# Locating a prescribed minimum direct gap among crystals of four elements

Question: which of the 11 crystals of four elements has a minimum direct gap of 3.04 eV, within 0.10 eV? The minimum direct gap is calculated with GLLB-SC in GPAW, one candidate at a time. The crystal structures were relaxed beforehand with PBE. Already available for all candidates is the mean atomic mass:

| candidate | structure | mean atomic mass (u) |
|---|---|---|
| MgBeCd2Te4 | Cm | 96.07 |
| Mg2Zn2SeS3 | P3m1 | 44.32 |
| CaZnCd2O4 | Pm | 49.28 |
| Sr2HfTiO6 | I4/m | 49.76 |
| Ag5PS4Cl2 | Amm2 | 64.12 |
| MgZn2HgS4 | P3m1 | 60.49 |
| CsRbSc2Se4 | C2/m | 78.02 |
| BeCd2Se2S | Imm2 | 70.64 |
| CdPbSeS | P6_3mc | 107.66 |
| K2Li3GaO4 | P2_1/c | 23.27 |
| ZrHf2TiO8 | Cm | 52.01 |

Trend for crystals of four elements from earlier results: higher mean atomic mass, mostly smaller minimum direct gap. The candidates are chosen accordingly.

First candidate: Ag5PS4Cl2, with a minimum direct gap of 2.88 eV.

Too low, so a crystal with a lower mean atomic mass is next: MgZn2HgS4, with mean atomic mass 60.49 u. It gives 2.00 eV.

Against the rule of thumb, MgZn2HgS4 moved the result away from the target. Mean atomic mass alone does not decide, and the search goes on. Since the last result is too low, the next candidate has a lower mean atomic mass: CaZnCd2O4, at 49.28 u, giving 2.27 eV.

Since the last result is too low, the next candidate has a lower mean atomic mass: Mg2Zn2SeS3, at 44.32 u, giving 3.11 eV.

This crystal is the one sought, and the search ends.